We want the uniaxial stress of Mn2Ni3Pd3N2 (P4mm) to be 1.643 GPa, give or take 0.300 GPa. The setting we change is the strain along [001] under uniaxial stress. Each run is a SevenNet-l3i5 calculation in SevenNet. The calculations can be done at -1.6, -0.8, +0.8 and +1.6 %. No other settings are available.

We start at -1.6 %. The result is -3.384 GPa.

The last value was too low. Since more stretching needs more tensile stress, the right move is toward +0.8 %. The result there is 1.746 GPa.

That falls within the tolerance. We are done after two runs.

For exactly 1.643 GPa, we would need about +0.752 %, by interpolation between the runs.